At which share of Lu replaced by Sc does the mean nearest-neighbour distance of Lu3TaO7 (C222_1) reach 2.036 Å, within 0.001 Å? Calculations with MACE-MPA-0 in MACE 0.3.16 answer this. Runs could be performed at 0, 33.3, 66.7, 83.3 and 100 % and at no other settings.

Starting at 0 %, the value obtained is 2.080 Å. With the first run placed at the extreme end of the range and its result too high, the search could only move in one direction. 66.7 % was therefore tried next, giving 2.036 Å. The result falls within the tolerance, which concluded the search.